This example shows how to search 13 sheets that contain molybdenum for an in-plane Young's modulus of 83 N/m, to within 1 N/m, by calculating the in-plane Young's modulus of one candidate at a time with Stillinger-Weber in LAMMPS 22 Jul 2025. Here is the mean nearest-neighbour distance of each candidate, as found in earlier calculations.

```json
[
  {"candidate": "WMo2Te3S3", "mean nearest-neighbour distance (Å)": 2.525},
  {"candidate": "W2MoTe3S3", "mean nearest-neighbour distance (Å)": 2.526},
  {"candidate": "Mo3SeS5", "mean nearest-neighbour distance (Å)": 2.398},
  {"candidate": "Mo2Se3S", "mean nearest-neighbour distance (Å)": 2.463},
  {"candidate": "Mo4Te4SeS3", "mean nearest-neighbour distance (Å)": 2.538},
  {"candidate": "Mo2TeSe3", "mean nearest-neighbour distance (Å)": 2.559},
  {"candidate": "MoSe2", "mean nearest-neighbour distance (Å)": 2.529},
  {"candidate": "W2MoS6", "mean nearest-neighbour distance (Å)": 2.384},
  {"candidate": "Mo2SeS3", "mean nearest-neighbour distance (Å)": 2.403},
  {"candidate": "W2MoTe6", "mean nearest-neighbour distance (Å)": 2.730},
  {"candidate": "Mo3Se5S", "mean nearest-neighbour distance (Å)": 2.484},
  {"candidate": "Mo4Te4Se3S", "mean nearest-neighbour distance (Å)": 2.569},
  {"candidate": "Mo3Se2S4", "mean nearest-neighbour distance (Å)": 2.415}
]
```

Earlier results for sheets that contain molybdenum show that those with a larger mean nearest-neighbour distance mostly have a lower in-plane Young's modulus. We use this to guide our choice. We start with Mo2Se3S, whose in-plane Young's modulus comes out as 100 N/m. We are above the target, so we go to Mo4Te4Se3S, whose mean nearest-neighbour distance is larger at 2.569 Å. This gives 85 N/m. Too high. Following the rule of thumb, we move to a larger mean nearest-neighbour distance and try W2MoTe6 (2.730 Å), which gives 83 N/m. The result is near enough to 83 N/m, and this crystal is the one we wanted.